**Searching crystals of space group C2/m for a given band gap**

The question is which of 9 crystals of space group C2/m reaches a band gap of 6.046 eV, give or take 0.200 eV. Each candidate gets its own GLLB-SC calculation in GPAW. All structures had already been relaxed with r2SCAN before these calculations. We already have the mean atomic mass for every candidate, listed below.

```
candidate   mean atomic mass (u)
Si4Sn                         46
ZrSi3O8                       25
ZnH8Br2N4                     19
SiSn3O8                       43
Na3In2CoO6                    38
SiGe3O8                       31
Si3SnO8                       28
CdSnO3                        56
HfTiSn2S8                     60
```

Here's a helpful pattern: among crystals of space group C2/m, the mean atomic mass and the band gap tend to move in opposite directions. A higher mean atomic mass mostly means a smaller band gap. We begin with Si4Sn and get a band gap of 0.448 eV. This is too low. A crystal with a lower mean atomic mass is next. This is ZnH8Br2N4, with a mean atomic mass of 19 u. It gives 7.258 eV. A straight line through the last two results puts the target at a mean atomic mass of about 24 u. The closest remaining candidate is ZrSi3O8, at 25 u, and it gives 6.101 eV. So the search stops here: this crystal is the one, found after three runs.